### The electron affinity of films that contain tantalum: a targeted screening

The task is to find, among 8 films that contain tantalum, a crystal with an electron affinity of 3.39 eV to within 0.09 eV. Each candidate is calculated in turn with PBEsol in SIESTA. The crystal structures used here had been relaxed beforehand with a different method, PBE.

Earlier calculations provide the band gap for every candidate, as summarised below.

```
candidate         crystal structure    film  band gap (eV)
YTaO4(010)                     P2/c  11.1 Å            4.0
ScTaO4(001)                    P2/c   7.7 Å            2.9
Ta2O5(010)                     Pmmn  19.7 Å            0.9
LiTaO3(0001)                    R-3   9.7 Å            4.5
Ba2LaTaO6(010)                 C2/m   9.2 Å            2.3
Sc2TaNbO8(010)                 Cmmm  10.4 Å            1.8
Li2TaNbO6(11-20)                R-3   7.8 Å            2.6
TaNbO5(100)                  Pmn2_1   3.9 Å            2.6
```

Earlier results for films that contain tantalum show that those with a larger band gap mostly have a smaller electron affinity, and this guided the choice of candidates.

We begin with LiTaO3(0001), which gives 2.33 eV.

The result is below the target, so ScTaO4(001), with a smaller band gap of 2.9 eV, is calculated next and gives 3.35 eV.

This crystal therefore meets the target of 3.39 eV, which completes the search after two runs.